**Adjusting the strain along the line at right angles to a shortest lattice vector under uniaxial stress to set the minimum direct gap of GeSe (single layer)**

This section describes a search: at which strain along the line at right angles to a shortest lattice vector under uniaxial stress does the minimum direct gap of GeSe (single layer) come to 0.974 eV, within 0.008 eV? The calculations were done with PBE, using Quantum ESPRESSO 7.5. The crystal structures had been relaxed with PBEsol before these calculations. For this question the available settings are -2, -1, 0, +1 and +2 %. Intermediate values cannot be run.

At 0 %, the first calculation gives 0.899 eV. Too low so far. We need a second point to see the trend, and a run at +1 % gives 0.939 eV. Drawing a straight line through the last two results, we expect the target at about +1.9 %. The nearest setting we can use is +2 %, and it gives 0.973 eV. This meets the target of 0.974 eV within the tolerance, so no further runs are needed.